We sought the biaxial strain in the (10-10) plane at which the volume per atom of MgZn3CdO5 (R3m) reaches 12.76 Å³, within 0.03 Å³. The volume per atom was calculated with SevenNet-l3i5+D3(BJ) in SevenNet 0.13.0. Only -3, -1.5, 0, +1.5 and +3 % are available as settings for the runs.

The run at +3 % gives 13.21 Å³. The current result is too high. Because stretching a crystal usually gives it more volume, the search moved to 0 %, which gave 12.91 Å³. A straight line through the last two runs reaches the target at about -1.5 %. The nearest available setting is -1.5 %, which gives 12.75 Å³. This is within the tolerance, and the search ends.

The table summarizes the runs described above in chronological order.

| strain (%) | volume per atom (Å³) |
|---|---|
| 3 | 13.21 |
| 0 | 12.91 |
| -1.5 | 12.75 |